One at a time, 11 crystals of three elements are calculated with r2SCAN in VASP until one shows a density of 5.27 g/cm³, within 0.20 g/cm³. The table below lists the mean atomic mass, already known, for each candidate.

```
candidate	structure	mean atomic mass (u)
Ti2CN	C2/m	30.4
Al2CoNi	P4/mmm	42.9
MgHg4S5	I-4	98.7
Na2CO3	C2/m	17.7
NbInC2	P6_3mc	57.9
CoRuSi2	P4/mmm	54.0
Rb4TeS	R-3m	83.6
Hf2SiGe	C2/m	114.4
CaTl2Sn	P4/mmm	141.9
AlGaBi2	P-4m2	128.7
In5As4P	Cm	90.5
```

Earlier results for crystals of three elements show that those with a higher mean atomic mass mostly have a higher density, which guides the choice among these candidates.

1. The search starts with CoRuSi2, which gives 7.85 g/cm³.
2. Next, because the value is too high, comes Na2CO3, whose mean atomic mass of 17.7 u is lower. Its result is 2.63 g/cm³.
3. Taking a straight line through the last two results, a mean atomic mass of about 36.1 u should meet the target. This makes Ti2CN, at 30.4 u, the next choice, and it gives 5.14 g/cm³.

Since this is within the tolerance of the target value, this crystal is the one that was looked for, found after three runs.